Which of the 11 films with (10-10) faces reaches a work function of 3.90 eV, within 0.04 eV? To answer this, PBEsol calculations in Quantum ESPRESSO are run for one candidate at a time.

From earlier calculations, the mean nearest-neighbour distances of the candidates are as follows.

```
candidate,crystal structure,film,mean nearest-neighbour distance (Å)
Ta3MoC2(10-10),–,"11 Å, Mo at the surface",2.1313
Pb(10-10),hcp,14.9 Å,3.3434
ZrTi(10-10),P-3m1,10.5 Å,2.8583
Mg3Zn2CdO6(10-10),–,"10 Å, Cd at the surface",2.0620
LiCdCu2(10-10),P6_3/mmc,3.7 Å,2.4575
MoC(10-10),NiAs type,7.5 Å,2.1194
RhPb(10-10),P6/mmm,13.1 Å,2.7188
CsZrBr3(10-10),P6_3/mmc,13.8 Å,2.9266
Ni2Ge(10-10),P6_3/mmc,3.4 Å,2.3286
CuAuSb2(10-10),P-3m1,11.1 Å,2.6369
Al3Cu(10-10),P-3m1,9.7 Å,2.5456
```

The choice draws on earlier results for films with (10-10) faces: those with a larger mean nearest-neighbour distance mostly show a smaller work function.

1. Starting with Mg3Zn2CdO6(10-10), the calculation gives 5.23 eV.
2. This is too high, so a crystal with a larger mean nearest-neighbour distance is next: ZrTi(10-10), with 2.8583 Å. It gives 3.92 eV.

This crystal is the one the search was looking for, found after two runs.